Locating the strain along [001] under uniaxial stress at which ZrTiTe4 (P2/m) reached the desired volume per atom

In this section, the strain along [001] under uniaxial stress was sought at which the volume per atom of ZrTiTe4 (P2/m) reached 28.921 Å³ to within 0.030 Å³. The runs were made with r2SCAN+D3(BJ) in GPAW. No settings other than -2, -1, 0, +1 and +2 % could be used for the runs.

At 0 %, the first calculation yielded 28.577 Å³. The current result was too low. As stretching a crystal usually gives it more volume, the setting was moved to +2 %, where the value came out at 28.902 Å³. This lay within the tolerance of the target, and the search ended there after two runs.